**The electronic permittivity across crystals that contain lithium: finding a match to a target**

Which of 9 crystals that contain lithium has an electronic permittivity of 3.31, to within 0.20? We calculate the electronic permittivity with PBEsol in VASP, one candidate at a time. Earlier calculations give the following values of band gap for the candidates.

| candidate | band gap (eV) |
|---|---|
| LiTlGeF6 (F-43m) | 4.35 |
| Li4ZnCdCl8 (F-43m) | 3.86 |
| LiZnInS2 (I-4m2) | 1.38 |
| Li8Se3O (Pm-3m) | 2.33 |
| Li2TiO3 (C2/c) | 2.46 |
| Li3Sb (P6_3/mmc) | 0.39 |
| Li2AgI3 (Cmc2_1) | 3.00 |
| LiNbCl6 (R-3) | 2.07 |
| Li2PNO2 (Cmc2_1) | 5.73 |

In earlier results for crystals that contain lithium, candidates with a larger band gap have mostly had a lower electronic permittivity, which points the search in a useful direction. The first candidate is LiZnInS2, with an electronic permittivity of 8.57. The value exceeds the target, so we turn to a crystal with a larger band gap. For LiTlGeF6, at 4.35 eV, the result is 2.52. Fitting a straight line to the last two results gives a band gap of about 3.96 eV for the target. The best match left is Li4ZnCdCl8, with 3.86 eV, and it gives 3.23. This is the crystal we were looking for, and the search ends here.